Candidates among crystals that contain hafnium for a chosen band gap

The search covers 8 crystals that contain hafnium, and ends when a candidate with a band gap of 3.638 eV, within 0.090 eV, is found. Each PBEsol calculation is done in VASP. These calculations start from structures that had already been relaxed with PBE.

The table below gives the known mean atomic mass of every candidate.

```
candidate           mean atomic mass (u)
HfWO5 (Pm)                         63.19
Zr4HfSe10 (R-3m)                   88.87
Zr3HfO8 (P1)                       48.35
BaSrHfRuO6 (F-43m)                 60.05
HfN (NiAs type)                    96.25
BaSrHfTiO6 (Pmmm)                  54.73
HfSn3S8 (R-3m)                     65.92
Sr2HfTiO6 (P4/mmm)                 49.76
```

Candidates are picked using a trend seen in earlier results for crystals that contain hafnium, where a higher mean atomic mass mostly goes with a smaller band gap.

The first calculation, for HfSn3S8, gives a band gap of 0.628 eV. As the result is too low, the search moves to a lower mean atomic mass, choosing Sr2HfTiO6 (49.76 u). This gives 2.343 eV. The result falls short of the target, so a crystal with a lower mean atomic mass is needed. Zr3HfO8, with 48.35 u, gives 3.614 eV. This is the crystal being sought, so the search ends here.